Which of 16 crystals that contain magnesium has a longitudinal speed of sound of 4.6 km/s, to within 0.2 km/s? To answer this, the longitudinal speed of sound is calculated for one candidate at a time, with LDA in Quantum ESPRESSO 7.5.

The mean atomic mass of each candidate is known already. The values are these:

```
candidate              mean atomic mass (u)
MgHgS2 (R3m)                          72.25
Mg3ZnO4 (R-3m)                        25.29
BaMg3O4 (Pm-3m)                       34.28
Mg2TiSiO6 (R3)                        22.06
Mg2SiGeO6 (R3)                        24.53
CaMgGe (half-Heusler)                 45.67
MgTe (wurtzite)                       75.95
K2Mg2SbP (Imma)                       46.59
MgSe (zinc blende)                    51.64
Mg3ZnO4 (Pm-3m)                       25.29
SrMgGe (half-Heusler)                 61.52
MgBe2N2 (P-3m1)                       14.07
Mg2Ge (antifluorite)                  40.41
MgO (rock salt)                       20.15
MgZn2Se3 (P3m1)                       65.33
Mg2AgSb (Heusler)                     69.56
```

Since earlier results for crystals that contain magnesium show the longitudinal speed of sound mostly to be lower when the mean atomic mass is higher, the candidates are chosen with this in mind.

We start with Mg3ZnO4 (R-3m). Its longitudinal speed of sound is 8.5 km/s.

The result is above the target. We therefore move to a higher mean atomic mass and take MgSe (51.64 u), which gives 4.6 km/s.

The result fits the target, so this is the crystal in question. In all, two runs were made.